The question is which biaxial strain in the (001) plane brings the density of states near the Fermi level of Mg2Co3Ni3C2 (P-4m2) to 0.52 states/eV per atom, within 0.01 states/eV per atom. Calculations with LDA in GPAW 26.7.0 answer it. Runs are possible only at -3, -1.5, 0, +1.5 and +3 %.

At 0 %, the first result is 0.56 states/eV per atom. The value exceeds the target. One run cannot show which way to go. A second run at +1.5 % gives 0.61 states/eV per atom. A straight line through the last two runs reaches the target near −1.2 %. The nearest available setting is −1.5 %. It gives 0.52 states/eV per atom. This matches the target within the tolerance. The search ends here.